Search over biaxial strain in the (11-20) plane for a specified density of TiNbVN3 (P3m1)

For TiNbVN3 (P3m1), the biaxial strain in the (11-20) plane is sought at which the density equals 6.499 g/cm³ to within 0.020 g/cm³. The density is calculated with PBE using VASP. Only the settings -1.6, -0.8, 0, +0.8 and +1.6 % were available for the calculations.

Starting at +1.6 %, the calculation yielded 6.431 g/cm³. Given that stretching a crystal usually lowers its density, a value that is too low indicates on which side the next setting should lie. Accordingly, 0 % was chosen and gave 6.585 g/cm³.

A straight line through the last two runs reaches the target at about +0.89 %. The nearest available setting, +0.8 %, gave 6.508 g/cm³. The target is thus met within the tolerance, and the search concludes.

The runs described above are listed below in the order in which they were carried out.

| strain (%) | density (g/cm³) |
|---|---|
| 1.6 | 6.431 |
| 0 | 6.585 |
| 0.8 | 6.508 |